The target is a maximum gap near the Fermi level of 1.47 eV, within 0.03 eV, among 9 tin-doped crystals. Calculations with PBEsol in VASP 6.6.1 were done for one candidate at a time.

The table below lists the distance to the site's neighbours of each candidate, taken from earlier calculations.

| candidate | crystal structure | defect | mean distance to neighbours (Å) |
|---|---|---|---|
| GaP | I-4m2 | Sn-doped, +2.4% biaxial strain in the (001) plane, cell of 32 atoms | 2.53 |
| AlAs | wurtzite | Sn-doped, cell of 36 atoms | 2.66 |
| AlGa3P4 | Pmm2 | Sn-doped, cell of 32 atoms | 2.51 |
| Al2GaN3 | Cm | Sn-doped, cell of 36 atoms | 2.13 |
| GaIn2P3 | P3m1 | Sn-doped, cell of 24 atoms | 2.54 |
| Al2GaAsP2 | Imm2 | Sn-doped, cell of 30 atoms | 2.56 |
| Na3AsS4 | I-43m | Sn-doped, cell of 32 atoms | 2.40 |
| GaBN2 | P3m1 | Sn-doped, cell of 48 atoms | 2.06 |
| Si2CN4 | Aea2 | Sn-doped, cell of 28 atoms | 1.88 |

For tin-doped crystals, earlier results suggest that a larger distance to the site's neighbours usually goes with a smaller maximum gap near the Fermi level. This trend helped to decide which candidate to try next.

The calculation for Sn-doped GaIn2P3, the first candidate, gives 0.51 eV.

The value is below the target, so the next candidate has a smaller distance to the site's neighbours. This is Sn-doped Al2GaN3 (2.13 Å), which gives 2.58 eV.

A linear estimate based on the last two results suggests a distance to the site's neighbours of about 2.35 Å. Of the remaining crystals, Sn-doped Na3AsS4 (2.40 Å) lies nearest to this, and its result is 1.49 eV.

As this falls within the tolerance, this crystal is the one sought, and no further crystals were examined.